I search for the biaxial strain in the (0001) plane at which the maximum zone-centre phonon frequency without LO shift of LiScS2 (R-3m) comes to 377.1 cm⁻¹, accepting a deviation of 1.0 cm⁻¹. Each run is a PET-OMAD-S+D3(BJ) calculation in UPET. Runs are only possible at -3, -2, -1 and 0 %.

I start at −3 %, which gives 402.2 cm⁻¹. Starting from the extreme setting gave a value that is too high, so I move inward to −2 %. The result is 393.9 cm⁻¹. A linear estimate from the last two runs puts the target at about 0.0 %. I use the nearest setting, 0 %, and obtain 377.4 cm⁻¹. This satisfies the tolerance, so no further run is needed.

For reference, here are all the runs described above, in the order they were carried out.

| strain (%) | max. phonon at Γ, no LO shift (cm⁻¹) |
|---|---|
| −3 | 402.2 |
| −2 | 393.9 |
| 0 | 377.4 |